I looked for a crystal among 8 crystals that contain germanium with a degree of spin polarisation near the Fermi level of 96.29 %, give or take 3.00 %. Each candidate was calculated in turn with r2SCAN in GPAW. I collected the mean nearest-neighbour distance of the candidates from earlier calculations in this table:

```
candidate            mean nearest-neighbour distance (Å)
Co2ReGe (Heusler)                                  2.545
Mn2AlCo4Ge (P4/mmm)                                2.458
CdCo2Ge (Heusler)                                  2.582
MnPtGe (P4_2/mmc)                                  2.597
CoCu2GeTe4 (I-42m)                                 2.563
MnCo2Ge (Heusler)                                  2.467
CrCo2Ge (Heusler)                                  2.466
ZnCo2Ge (Heusler)                                  2.463
```

For crystals that contain germanium, earlier results point to a pattern: a larger mean nearest-neighbour distance usually comes with a lower degree of spin polarisation near the Fermi level. That is what I went by here.

1. The search starts at CdCo2Ge, whose degree of spin polarisation near the Fermi level is 32.63 %.
2. Below the target, so I went to a smaller mean nearest-neighbour distance. CrCo2Ge (2.466 Å) gives 95.62 %.

That is close enough to 96.29 %, so the search ends with this crystal.